**Finding the right biaxial strain in the (001) plane for a target band gap of MgSiN2 (Pna2_1)**

At what biaxial strain in the (001) plane is the band gap of MgSiN2 (Pna2_1) equal to 4.14 eV, within 0.02 eV? We settle this with PBE calculations in Quantum ESPRESSO 7.5. Keep in mind that the runs are limited to -0.8, 0, +0.8 and +1.6 %.

Our first calculation is at +0.8 %, and it gives 3.89 eV. That is too low, and one run cannot tell us which way to go, so we try 0 % next. It gives 4.01 eV. A straight line through the last two runs reaches the target at about -0.87 %. The nearest available setting is -0.8 %, and it gives 4.13 eV. That is within the tolerance, so the search ends here after three runs.